### Finding a crystal with a chosen Debye temperature among crystals that contain zirconium

Our task is to find, among 11 crystals that contain zirconium, a crystal with a Debye temperature of 186 K, within 20 K. Each candidate gets its own PET-MAD-S 1.6 calculation in UPET 0.3.1.

From earlier calculations we already have the mean nearest-neighbour distance of each candidate, and we put them in a table.

```json
[
  {"candidate": "ZrV3C4", "structure": "R-3m", "mean nearest-neighbour distance (Å)": 2.1328},
  {"candidate": "ZrAlB4", "structure": "Pmmm", "mean nearest-neighbour distance (Å)": 1.9984},
  {"candidate": "ZrTaNb4N6", "structure": "Cm", "mean nearest-neighbour distance (Å)": 2.2324},
  {"candidate": "ZrCdAu6Se6", "structure": "R3", "mean nearest-neighbour distance (Å)": 2.5206},
  {"candidate": "Zr4Si3Ge", "structure": "P2/m", "mean nearest-neighbour distance (Å)": 2.7369},
  {"candidate": "ZrTiSi2Ge2", "structure": "C2", "mean nearest-neighbour distance (Å)": 2.6356},
  {"candidate": "ZrHfTiN3", "structure": "P2/m", "mean nearest-neighbour distance (Å)": 2.2090},
  {"candidate": "ZrHf5CN5", "structure": "Cm", "mean nearest-neighbour distance (Å)": 2.2579},
  {"candidate": "ZrWTe4", "structure": "Pc", "mean nearest-neighbour distance (Å)": 2.7765},
  {"candidate": "Zr2WMo3N6", "structure": "Cm", "mean nearest-neighbour distance (Å)": 2.1758},
  {"candidate": "Zr5C2N3", "structure": "C2/m", "mean nearest-neighbour distance (Å)": 2.3048}
]
```

Here the mean nearest-neighbour distance helps us. For crystals that contain zirconium, earlier results show that a larger mean nearest-neighbour distance mostly means a lower Debye temperature, so we pick candidates accordingly.

The first candidate is Zr5C2N3, which gives 675 K.

The result is above the target, so we go for a larger mean nearest-neighbour distance. With Zr4Si3Ge, at 2.7369 Å, we get 309 K.

That lands too high. We choose ZrWTe4, which has a larger mean nearest-neighbour distance of 2.7765 Å, and get 181 K.

This crystal fits 186 K, and the search ends here after three runs.